**Search over shear strain between [1-100] and [11-20] for a chosen band gap of ZnHgS2 (P3m1)**

I want to know at which shear strain between [1-100] and [11-20] the band gap of ZnHgS2 (P3m1) reaches 0.24 eV, within 0.01 eV. I answer this with PBE+D4 calculations in CP2K 2026.2. The geometries come from an earlier relaxation with PBEsol. The available runs cover 0, +2.25, +4.5 and +6.75 % and nothing in between.

The run at 0 % comes out at 0.30 eV. My first run used a setting at one end of the available range, and the value came out too high. That left only the settings on one side. I ran +2.25 % next, and it gave 0.27 eV. The linear estimate from the last two points is +4.5 %. I take +4.5 % as the nearest available setting. It gives 0.24 eV. This result meets the target within the tolerance, and three runs were enough.